Screening of crystals that contain gallium for a chosen minimum direct gap

Among 11 crystals that contain gallium, I searched for one whose minimum direct gap is 1.74 eV to within 0.10 eV. Each candidate was calculated separately with MS2 in GPAW. All structures used here had first been relaxed with PBE. Below, each candidate is shown with its mean atomic mass, known in advance.

| candidate | mean atomic mass (u) |
|---|---|
| GaAlAs2 (P3m1) | 62 |
| Ga4As3P (Cm) | 67 |
| Al2GaAs2P (Cm) | 51 |
| GaIn2BN4 (Pm) | 46 |
| LiGaSe2 (R3m) | 59 |
| LiGaO2 (Pna2_1) | 27 |
| Ga2AsP (C2) | 61 |
| GaInO3 (R-3) | 47 |
| AlGa3P4 (Cm) | 45 |
| AlGa2As2P (Imm2) | 58 |
| Al2GaBN4 (Pm) | 24 |

I guide the choice by a trend seen in earlier results for crystals that contain gallium: those with a higher mean atomic mass mostly have a smaller minimum direct gap.

1. My first calculation was for Al2GaBN4. It gave 3.42 eV.
2. The result is above the target. Next came GaInO3, with a higher mean atomic mass of 47 u, which gave 1.81 eV.

This is the crystal the search was meant to find, and no further candidates need checking.